**Band gap as a criterion for choosing among crystals that contain sodium**

Calculations with HSE06 in the unnamed plane-wave code are made, one candidate after another, to find which of 10 crystals that contain sodium reaches a band gap of 2.6 eV within 0.1 eV. All structures used here were first relaxed with PBEsol.

Each candidate is listed below with its mean atomic mass, a quantity already known:

```
candidate           mean atomic mass (u)
Na2SnO3 (C2/c)                     35.45
NaSnP (P4/nmm)                     57.56
Na2TaNbO6 (P4/mmm)                 41.58
KNaAlGaTe4 (I222)                  83.65
NaScZn4N4 (P2/m)                   38.55
NaAuRe2O8 (I-4)                    60.03
NaAgSe (P4/nmm)                    69.94
NaLaTi2O6 (P4/mmm)                 35.36
Na2GaNiF7 (Imma)                   27.94
NaTaO3 (R3c)                       50.39
```

The choice follows a trend seen in earlier results for crystals that contain sodium, in which a higher mean atomic mass mostly goes with a smaller band gap. The first calculation concerns Na2SnO3, and the result is 4.3 eV. Being too high, this result points to a crystal with a higher mean atomic mass. The choice falls on NaTaO3 (50.39 u), which yields 4.3 eV. This is too high, so a crystal with a higher mean atomic mass is taken next: NaAuRe2O8, whose mean atomic mass is 60.03 u. It gives 2.6 eV. The search thus ends with this crystal, whose value matches the target of 2.6 eV within the tolerance.